### A search among crystals that contain boron for a wanted net spin moment per atom

The task is to find, among 11 crystals that contain boron, one whose net spin moment per atom equals 0.34 μB within 0.03 μB. Calculations with PBEsol in SIESTA 5.4.2 are done one candidate at a time. The table below gives the density of states near the Fermi level of each candidate, taken from earlier calculations.

```
candidate  structure  DOS within 0.2 eV of the Fermi level (states/eV per atom)
FeCoB2          Imma                                                      0.596
Mn6AlBSb         P-6                                                      0.983
Fe2B          I4/mcm                                                      0.764
FePtB2         I-4m2                                                      0.605
FePdB2         I-4m2                                                      0.609
FeCo2NiB2         Cm                                                      1.033
Fe3NiB2         Fmm2                                                      0.668
CrB2          P6/mmm                                                      0.848
FeCoB2        P2_1/m                                                      0.483
MnB2          P6/mmm                                                      0.314
CoPtB           Fmmm                                                      0.975
```

The choice is guided by a trend. For crystals that contain boron, those with a higher density of states near the Fermi level mostly show a larger net spin moment per atom. The first candidate is CrB2. Its net spin moment per atom comes out as 0.26 μB. This is too low. The next candidate should have a higher density of states near the Fermi level. We take Mn6AlBSb, with a density of states near the Fermi level of 0.983 states/eV per atom. It gives 1.03 μB. This is too high. The next candidate should have a lower density of states near the Fermi level. We take CoPtB, with a density of states near the Fermi level of 0.975 states/eV per atom. It gives 0.36 μB. The result matches the target of 0.34 μB. This crystal is the one sought.